We want the biaxial strain in the (001) plane at which Cu2ZnSnSe4 (I-4) has a density of 5.73 g/cm³, to within 0.01 g/cm³. The runs use PBEsol in VASP. The available settings are -2, -1, 0, +1 and +2 %. There are no runs at any other setting.

We start at -1 %. That gives 5.77 g/cm³. Current value: too high. The physics says that stretching a crystal usually lowers its density, so the next setting is +1 %, and it yields 5.69 g/cm³. A linear estimate from the last two runs gives about 0.0 %. The closest available setting is 0 %, and it gives 5.73 g/cm³. That is within the tolerance, so the search stops here.